The task is to find the number of layers that brings the minimum direct gap of Al2TeSe (R3m) to 2.518 eV, within 0.030 eV. Each run is an HSE06@PBE calculation in GPAW 26.7.0. The atomic positions and cells had already been relaxed with PBE+D3(BJ). Runs are available only at 1, 2, 3 and 4 layers.

We begin at 3 layers. The result is 2.310 eV.

The value lies below the target. One point does not fix the direction. So we try 4 layers next, which gives 2.139 eV.

Wrong direction. The run at 2 layers, on the opposite side, yields 2.529 eV.

The target was 2.518 eV. This result lies within the tolerance, so we stop after three runs.

The runs above are summarized in the table below. They appear in the order in which they were made.

```
layers  minimum direct gap (eV)
3                         2.310
4                         2.139
2                         2.529
```